# Finding the strain along [1-100] under uniaxial stress that gives Al4C3 (R-3m) its target mean nearest-neighbour distance

We want the strain along [1-100] under uniaxial stress at which the mean nearest-neighbour distance of Al4C3 (R-3m) comes to 1.953 Å, give or take 0.001 Å. Calculations with r2SCAN in VASP 6.6.1 should tell us. We can run the calculations at -4.5, -3, -1.5 and 0 % and at no other settings.

At 0 %, the first result is 1.961 Å. So far the result is too high. We know that stretching a crystal usually moves its atoms apart, so that points to −3 % as the next setting. It gives 1.946 Å. A straight line through the last two runs reaches the target at about −1.6 %. The nearest available setting is −1.5 %, which gives 1.953 Å. Good enough: it is inside the tolerance band around 1.953 Å, so no further runs are needed.